PET-MAD-S 1.6 calculations in UPET locate the biaxial strain in the (010) plane that gives NbMo3N4 (C2/m) a density of 8.77 g/cm³, within 0.01 g/cm³. The setup permits calculations at -1, -0.5, 0, +0.5 and +1 % and at no other settings.

The first run, at +0.5 %, gives 8.82 g/cm³. The current result is too high, and stretching a crystal usually lowers its density. The search therefore tries +1 % next and obtains 8.77 g/cm³. This lies within the tolerance around the target of 8.77 g/cm³, so the search stops after two runs.